Which biaxial strain in the (001) plane gives BaZr2SnO6 (Pmm2) the in-plane stress we want

What biaxial strain in the (001) plane puts the in-plane stress of BaZr2SnO6 (Pmm2) at 2.6 GPa? Within 0.2 GPa is good enough. We try settings one by one with r2SCAN in the unnamed plane-wave code. Runs are possible at -1, -0.5, +0.5 and +1 %. That's the full list.

The first run is at -1 %, and it gives -2.1 GPa.

Right now we are too low. Here is the physics: more stretching needs more tensile stress. That points to +0.5 %. The result is 1.3 GPa.

Put a straight line through those two points. The target sits at roughly +1.07 %. We run +1 %, the nearest setting, and get 2.5 GPa.

That is close enough to 2.6 GPa. The search is done after three runs.

Here is the full list of runs, in the order they were done.

| strain (%) | in-plane stress (GPa) |
|---|---|
| -1 | -2.1 |
| 0.5 | 1.3 |
| 1 | 2.5 |